# Locating a target band gap within a set of crystals with the rock-salt structure

The aim was to identify, among 13 crystals with the rock-salt structure, a crystal whose band gap is 3.7 eV to within 0.2 eV, with each candidate calculated in turn by revPBE+D3(BJ) in Quantum ESPRESSO 7.5. The following table lists the mean atomic mass, already known, for each of the candidates.

| candidate | mean atomic mass (u) |
|---|---|
| BaO | 77 |
| InAs | 95 |
| MgO | 20 |
| InSb | 118 |
| InS | 73 |
| AuBr | 138 |
| CaO | 28 |
| CaS | 36 |
| InSe | 97 |
| NaBr | 51 |
| CdO | 64 |
| LiCl | 21 |
| CuBr | 72 |

In earlier results for crystals with the rock-salt structure, crystals with a higher mean atomic mass mostly had a smaller band gap, which guides the selection here.

We began with InSe, whose band gap comes out as 0.0 eV. With the result below the target, we turned to CaS, whose mean atomic mass of 36 u is lower, and found 2.4 eV. Since the result falls short of the target, we moved to a lower mean atomic mass and calculated MgO (20 u), obtaining 5.0 eV. A linear estimate from the last two results places the target near a mean atomic mass of 28 u. The closest remaining candidate is CaO, with 28 u. It gives 3.7 eV. This matches the target of 3.7 eV within the tolerance, so this crystal is the one in question.